The question is which of 15 crystals that contain tungsten has a mean nearest-neighbour distance of 1.958 Å, within 0.030 Å. We calculate the mean nearest-neighbour distance one candidate at a time, with optB88-vdW in SIESTA 5.4.2. The table below lists the known mean atomic mass of each candidate.

| candidate | mean atomic mass (u) |
|---|---|
| HfNbW4C6 (P3m1) | 89.9 |
| W3MoSi8 (P2/m) | 72.7 |
| Ta3Nb3W2 (Pmmm) | 148.7 |
| SrWO4 (I4_1/a) | 55.9 |
| TcWO6 (P4/mmm) | 47.1 |
| WMoTe4 (Cc) | 131.7 |
| ZrWTe2S2 (P-6m2) | 99.1 |
| Nb3W3C5 (Cm) | 80.9 |
| W2Mo2Te7Se (Pm) | 127.6 |
| WSe2 (P6_3/mmc) | 113.9 |
| WMoN2 (P-3m1) | 77.0 |
| TiTa2W3 (P2/m) | 160.2 |
| ReWTe4 (P-6m2) | 146.7 |
| WMoS4 (Cc) | 68.0 |
| WS2 (R3m) | 82.7 |

Earlier results for crystals that contain tungsten show that those with a higher mean atomic mass mostly have a larger mean nearest-neighbour distance, and this guides the choice.

Our first choice is WMoTe4. The result is 2.767 Å.

We are above the target, so we move to a lower mean atomic mass and take TcWO6 (47.1 u). The result is 1.892 Å.

From a linear estimate based on the last two results, the target lies at a mean atomic mass of about 53.5 u. The nearest remaining candidate, SrWO4 with 55.9 u, gives 1.940 Å.

This crystal satisfies the requirement, and we can stop after three runs.